## Selecting from crystals with the antifluorite structure by Young's modulus

Calculations with PBEsol in VASP are used to find which of 10 crystals with the antifluorite structure has a Young's modulus of 38.96 GPa to within 3.00 GPa, treating one candidate at a time. The following table gives, for each candidate, the volume per atom taken from earlier calculations.

| candidate | volume per atom (Å³) |
|---|---|
| Rb2Te | 50.070 |
| Cd2C | 16.208 |
| K2O | 21.306 |
| K2Pt | 34.959 |
| Li2S | 15.068 |
| Rb2S | 37.727 |
| K2Se | 36.850 |
| In2Pd | 21.413 |
| Ag2Sn | 21.933 |
| Cu2S | 13.697 |

Earlier results for crystals with the antifluorite structure show that those with a larger volume per atom mostly have a lower Young's modulus. This guides the choice of candidates. The search starts with Cu2S, for which the calculation gives 68.63 GPa. Because the result lies above the target, the choice falls on a crystal with a larger volume per atom, namely Ag2Sn (21.933 Å³). The calculated value is 8.53 GPa. A linear estimate through the last two points indicates a volume per atom of about 17.763 Å³ for the target. The remaining candidate nearest to this is Cd2C, at 16.208 Å³, which gives 102.88 GPa. The straight line defined by the two most recent results reaches the target at a volume per atom near 20.087 Å³. Accordingly, K2O is calculated next, its volume per atom of 21.306 Å³ being the closest among those left. The result is 36.94 GPa. This satisfies the tolerance, so the crystal is the one sought. The search required four runs in total.